For Zr4AlCdC2 (P-6m2), we search for the biaxial strain in the (0001) plane that gives a strain normal to the plane of 0.85 % within 0.08 %. The calculations use PBE in VASP. The available settings are -1.5, -0.75, +0.75 and +1.5 %, and no others.

A first calculation at +1.5 % gives -0.79 %. The value so far is too low. Since a crystal that is stretched in a plane usually gets thinner across it, the next run moves to +0.75 %, which gives -0.40 %. The last two runs, joined by a straight line, point to about -1.65 %. At -1.5 %, the nearest available setting, the result is 0.83 %. With this value inside the tolerance, no further run is needed.